For Mo4Se7S (Pm), the question is which biaxial strain in the (001) plane gives a volume per atom of 21.320 Å³ within 0.100 Å³. It is answered with PET-MAD-S 1.6+D3(BJ) calculations, run in UPET. The choice is limited to -3, -1.5, 0, +1.5 and +3 %, since these are the only settings at which runs can be made.

The first run, at -3 %, gives 19.337 Å³. Here the value is too low, and stretching a crystal usually gives it more volume. This points to -1.5 % as the next setting, which yields 19.850 Å³. A linear estimate from the last two results places the target near +2.8 %, so the next run is at +3 %, the closest setting. It gives 21.370 Å³. The result lies within the tolerance, and the search stops here.